At which strain along [111] under uniaxial stress does SrTiO3 (cubic perovskite) attain a density of 5.009 g/cm³, within 0.007 g/cm³? SevenNet-l3i5 calculations in SevenNet address this. Runs are available at -3, -1.5, 0, +1.5 and +3 % and at no intermediate values.

A first calculation at 0 % returns 4.967 g/cm³. The value so far is too low. Since stretching a crystal usually lowers its density, the next run uses −1.5 % and gives 5.005 g/cm³. This lies within the tolerance of the target, so the search ends after two runs.